We want a crystal among 12 crystals of space group P3m1 that contain arsenic whose bulk modulus is 55.22 GPa to within 0.90 GPa. Each candidate is calculated separately with PET-OMAD-S in UPET.

Earlier calculations give the mean nearest-neighbour distance of each candidate:

| candidate | mean nearest-neighbour distance (Å) |
|---|---|
| Al3Sb2As | 2.562 |
| Li2AlGa2As | 2.633 |
| HgGeAsN | 2.097 |
| Al2SbAs | 2.520 |
| Al3As2P | 2.411 |
| Ga2In3AsN6 | 2.016 |
| In2SbAs | 2.689 |
| Ga2SbAs | 2.508 |
| Ga3InB2As6 | 2.282 |
| GaInBAs3 | 2.299 |
| Al2InAs2P | 2.437 |
| AlIn3As4 | 2.567 |

The choice follows a trend from earlier results for crystals of space group P3m1 that contain arsenic: where the mean nearest-neighbour distance is larger, the bulk modulus is mostly lower. The first candidate is Ga2In3AsN6, with a bulk modulus of 136.28 GPa. To bring the value down, the next choice has a larger mean nearest-neighbour distance: In2SbAs, with 2.689 Å, giving 45.14 GPa. By a linear estimate, the target corresponds to a mean nearest-neighbour distance of about 2.615 Å. The next candidate is Li2AlGa2As, nearest at 2.633 Å, which gives 51.61 GPa. Drawing a straight line through the last two points gives a mean nearest-neighbour distance of about 2.602 Å for the target. AlIn3As4, with 2.567 Å, is the nearest remaining candidate and gives 55.55 GPa. The result meets the target, so this crystal ends the search.